The task is to find a crystal with a band gap of 2.292 eV, within 0.100 eV. There are 15 crystals that contain zinc to choose from. We calculate them one by one with LDA in SIESTA. We did not relax the structures again. They had been relaxed with PBEsol before.

For each candidate we already know the mean atomic mass:

| candidate | structure | mean atomic mass (u) |
|---|---|---|
| Mg4Zn3O7 | Cm | 28.95 |
| ZnTl3Cl5 | I4/mcm | 95.09 |
| Mg2ZnO3 | P-3m1 | 27.00 |
| Zn4TeSe2S | P3m1 | 72.39 |
| ZnTl3 | Imm2 | 169.63 |
| NaZnSb | P4/nmm | 70.04 |
| ZnPb2N2 | I4/mmm | 101.56 |
| Zr3Zn2Ag3 | Pmm2 | 91.01 |
| ZrZnCu2Se4 | I-42m | 74.95 |
| MgZn6CdO8 | Cm | 41.06 |
| ZnCoPb2S4 | P4/mmm | 83.37 |
| Zn2TeS | R3m | 72.60 |
| YZnPb | half-Heusler | 120.50 |
| MgZn3Ge4O12 | C2 | 35.15 |
| Zn3PbTe4 | P6_3mc | 114.22 |

Among crystals that contain zinc, a higher mean atomic mass mostly goes with a smaller band gap. Earlier results show this. It guides our choice.

The search begins with ZnTl3Cl5, which gives 3.062 eV. Too high. We need a higher mean atomic mass, so we take YZnPb (120.50 u). It gives 0.000 eV. Linear estimate puts the mean atomic mass at about 101.48 u, so ZnPb2N2 (101.56 u) is next. It gives 0.000 eV. The search ends here without a match. From the results so far and the rule behind the search, the wanted crystal should have a mean atomic mass between 95.09 u and 101.56 u. No untried candidate falls in that range. The closest result was that of ZnTl3Cl5, at 3.062 eV.